### Searching cadmium vacancies in crystals that contain sulfur for a crystal with the wanted defect formation energy

Which of 10 cadmium vacancies in crystals that contain sulfur has a defect formation energy of 3.898 eV, to within 0.040 eV? I answer it with PET-OMat-S in UPET, one candidate after another.

Here is the maximum shift of a host atom for each candidate, as known from earlier calculations.

| candidate | crystal structure | defect | max. shift of a host atom (Å) |
|---|---|---|---|
| ZnCd2S3 | Cmc2_1 | Cd vacancy (site 2 of 2), cell of 23 atoms | 0.16 |
| Cd4Te2SeS | R3m | Cd vacancy (next to 1 S and 3 Se), cell of 31 atoms | 0.18 |
| MgCd2S3 | P3m1 | Cd vacancy (site 1 of 2), cell of 23 atoms | 0.13 |
| CdZnS2 | P3m1 | Cd vacancy (site 3 of 4), cell of 47 atoms | 0.18 |
| Ga2CdS4 | I-4 | Cd vacancy, cell of 34 atoms | 0.19 |
| ZnCd3S4 | P-43m | Cd vacancy, cell of 31 atoms | 0.10 |
| Cd4Se3S | P-43m | Cd vacancy, cell of 31 atoms | 0.21 |
| Cd6Te2SeS3 | P3m1 | Cd vacancy (site 5 of 6), cell of 35 atoms | 0.28 |
| Zn2Cd4Se3S3 | P3m1 | Cd vacancy (site 4 of 4), cell of 35 atoms | 0.12 |
| ZnCdSeS | R3m | Cd vacancy, cell of 27 atoms | 0.17 |

Among cadmium vacancies in crystals that contain sulfur, a larger maximum shift of a host atom mostly goes with a lower defect formation energy, according to earlier results. That guides which candidate I try.

My first calculation is for the Cd vacancy in Zn2Cd4Se3S3 and gives 3.499 eV.

The value is too low. Next is the Cd vacancy in ZnCd3S4, with a smaller maximum shift of a host atom of 0.10 Å, and it gives 3.909 eV.

This lies within the tolerance, so the search ends with this crystal after two runs.